For Au (bcc), runs with PET-MAD-S 1.6 in UPET 0.3.1 search for the share of Au replaced by Pd that brings the lattice parameter a to 3.2878 Å, within 0.0090 Å. At settings other than 0, 25, 50, 75 and 100 %, no runs can be done.

At 50 %, the first run gives 3.2053 Å. One point cannot show which way raises the value, so a second run is made at 75 %: 3.1559 Å.

Drawing a straight line through the last two points puts the target near 8 %, so 0 % comes next and gives 3.2910 Å. The target of 3.2878 Å is met within the tolerance, and the search is complete after three runs.

Each run named in the text is listed here, earliest first.

```
share replaced (%)	a (Å)
50	3.2053
75	3.1559
0	3.2910
```